At which biaxial strain in the (0001) plane does the in-plane stress of V2PtSnSe8 (P3m1) reach 2.300 GPa, within 0.200 GPa? We answer this with rev-vdW-DF2 calculations in VASP 6.6.1. The available runs cover -2, -1, +1 and +2 % and no other settings.

We start at −2 % and obtain −2.610 GPa. The value so far is too low. Since more stretching needs more tensile stress, the search moves to −1 %, which gives −1.274 GPa.

A straight line through the two latest results meets the target near +1.7 %, so the next run uses +2 % and returns 2.262 GPa. This lies within the tolerance of the target, so the search ends here.